The aim of this experiment is to find the biaxial strain in the (001) plane at which Si2GeO6 (C2) has an in-plane stress of 0.86 GPa, with a tolerance of 0.20 GPa. The runs use PBEsol in SIESTA 5.4.2. We can perform runs at -2.4, -1.2, +1.2 and +2.4 %, but at no other settings.

A first calculation at -1.2 % returns -0.97 GPa. Because more stretching needs more tensile stress, a result that is too low tells us which side to search next. The protocol takes +2.4 % and obtains 1.79 GPa. Assuming a straight-line dependence through the last two runs, the target would be met at about +1.2 %. At +1.2 %, the nearest available setting, the result is 0.94 GPa. This value satisfies the tolerance, so the protocol stops at this point.